The question here is what share of Cl replaced by Br brings the density of NaCl (rock salt) to 2.245 g/cm³, within 0.050 g/cm³. Runs with PBEsol in VASP are used to find it. The settings covered by the runs are 0, 25, 50, 75 and 100 %. No other settings can be checked with this data.

The search starts at 100 %, where the result is 3.302 g/cm³. The search started at one end of the available settings. That first value is too high, so the remaining candidates all lie on one side, and 50 % comes next. Its result is 2.795 g/cm³. The direction was right, but the step was too short. The next run, at 25 %, gives 2.517 g/cm³. A straight line through the last two runs reaches the target at about 1 %. The nearest available setting is 0 %, which gives 2.218 g/cm³. The result is within the tolerance, so the search stops here.